# Selection among crystals of space group P3m1 of a crystal with a prescribed mean nearest-neighbour distance

The following question is considered: which of 11 crystals of space group P3m1 has a mean nearest-neighbour distance of 2.22 Å, within 0.03 Å? The mean nearest-neighbour distance is obtained with MACE-MPA-0 in MACE, one candidate after another. The following table gives the mean atomic mass of the candidates, which is available before any calculation is made.

\begin{tabular}{lr}
\hline
candidate & mean atomic mass (u) \\
\hline
Al2In4Sb3P3 & 80.95 \\
GaInBi2 & 150.63 \\
LuY2ScO6 & 49.37 \\
Cd5HgS6 & 79.58 \\
SiSn2 & 88.50 \\
KLaMgH6 & 23.15 \\
HfSi3O8 & 32.56 \\
B6As3P2N & 30.47 \\
Mn5PbTe5Se & 99.91 \\
ZnHg3Se2S2 & 111.15 \\
TaW2Mo3C6 & 75.71 \\
\hline
\end{tabular}

In earlier results for crystals of space group P3m1, the mean nearest-neighbour distance mostly rises with the mean atomic mass, a higher mean atomic mass going with a larger mean nearest-neighbour distance. This trend guides the selection.

A value of 2.58 Å results for Cd5HgS6, the first candidate.

To lower the result, a crystal with a lower mean atomic mass is required, and LuY2ScO6, with 49.37 u, is selected. It gives 2.21 Å.

The target of 2.22 Å is met within the tolerance, and the search among the crystals ends here.